### Screening crystals that contain rubidium for a target maximum zone-centre phonon frequency without LO shift

Which of 14 crystals that contain rubidium has a maximum zone-centre phonon frequency without LO shift of 275.85 cm⁻¹, within 30.00 cm⁻¹? We calculated the maximum zone-centre phonon frequency without LO shift with MACE-MPA-0 in MACE, one candidate at a time.

For each candidate, the bulk modulus is already available from earlier calculations and is given in the table below.

```
candidate,structure,bulk modulus (GPa)
Rb3I2Br,P-3m1,10
RbLiTa2O6,R3m,135
Rb6IClO2,P4/mmm,19
RbYMg4As4,P2/m,49
RbScHf2O6,P4/mmm,132
Cs2Rb2Br2O,I4/mmm,13
Rb4ZnAsP,R3m,14
RbYTeO,Pmm2,26
RbHf2InO6,P4/mmm,126
RbScCdN2,P-4m2,43
RbLuSO,R3m,63
Rb2TaNbO6,Fm-3m,169
RbIO4,F-43m,12
RbScSiO4,P6_3,38
```

Earlier results establish a tendency within crystals that contain rubidium: those with a higher bulk modulus mostly have a higher maximum zone-centre phonon frequency without LO shift. The candidates were chosen with this in mind.

We began with RbLuSO, for which the maximum zone-centre phonon frequency without LO shift is 355.94 cm⁻¹.

Since the result is too high, RbYMg4As4, whose bulk modulus is lower at 49 GPa, was calculated next, giving 280.23 cm⁻¹.

As this value matches the target within the tolerance, the search ends with this crystal, after two runs in total.